### Looking for the strain along [100] under uniaxial stress that gives FeCoNiPt (Pm) the wanted mean nearest-neighbour distance

This search looks for the strain along [100] under uniaxial stress that brings the mean nearest-neighbour distance of FeCoNiPt (Pm) to 2.4805 Å (tolerance 0.0008 Å). Calculations use PBEsol in VASP. The available settings are limited to -2.25, -1.5, -0.75 and 0 %, and the answer must be sought among these.

We started at 0 % and got 2.4844 Å. With the value too high and knowing that stretching a crystal usually moves its atoms apart, we step over to −0.75 %. That run gives 2.4805 Å. That matches 2.4805 Å within the tolerance. Search finished.